# Pressure required for a given volume per atom of MgCdS2 (P3m1)

Target: volume per atom of MgCdS2 (P3m1) equal to 21.649 Å³ ± 0.100 Å³, varying the pressure. Method: LDA, run in Quantum ESPRESSO. The set of permitted settings is restricted to 0, 2, 4 and 8 GPa.

The first run, at 0 GPa, gives 22.922 Å³.

It is known that pressure lowers the volume per atom. With the present value too high, the next run uses 4 GPa and gives 21.686 Å³. The result lies within the tolerance, so the search ends here.